The task is to find the pressure at which Cu (fcc) has a lattice parameter a of 3.545 Å, to within 0.005 Å. Each run uses r2SCAN in the unnamed plane-wave code. Runs can only be done at 0, 4, 8, 12 and 16 GPa. Nothing in between is available.

We start at 0 GPa and obtain 3.576 Å. We know that pressure usually shortens the lattice parameters. With the value so far too high, the next setting to try is 4 GPa. It gives 3.548 Å. The target of 3.545 Å is met within the tolerance, and the search finishes after two runs.